What pressure gives NbMoN2 (P-6m2) a Fermi velocity of 5.10 ×10⁵ m/s, within 0.01 ×10⁵ m/s? r2SCAN+rVV10 calculations in VASP provide the answer. The crystal structures come from an earlier relaxation with PBEsol. Calculations are available only at 0, 2.5, 5, 7.5 and 10 GPa.

The first result, at 0 GPa, is 4.95 ×10⁵ m/s.
Too low at the end of the range: the first run leaves only one side to search. Running 2.5 GPa next gives 5.00 ×10⁵ m/s.
A straight line through the last two runs reaches the target at about 7.5 GPa. The nearest available setting, 7.5 GPa, gives 5.10 ×10⁵ m/s.
That is close enough to 5.10 ×10⁵ m/s. The search needed three runs in all.

Below, each run appears in the order in which it was made.

\begin{tabular}{lr}
\hline
pressure (GPa) & mean Fermi velocity (×10⁵ m/s) \\
\hline
0 & 4.95 \\
2.5 & 5.00 \\
7.5 & 5.10 \\
\hline
\end{tabular}